The density of Mo4TeSe4S3 (Cm) depends on the strain along [010] under uniaxial stress. Which strain along [010] under uniaxial stress gives 6.257 g/cm³, within 0.007 g/cm³? PET-MAD-S 1.6+D3(BJ) calculations in UPET 0.3.1 are used to find out. Runs are available only at -1.6, -0.8, 0, +0.8 and +1.6 %.

Starting at +0.8 % gives 6.293 g/cm³.

So far the value is too high. The search moves to +1.6 % because stretching a crystal usually lowers its density. Result: 6.257 g/cm³. That is close enough to 6.257 g/cm³. Search done after two runs.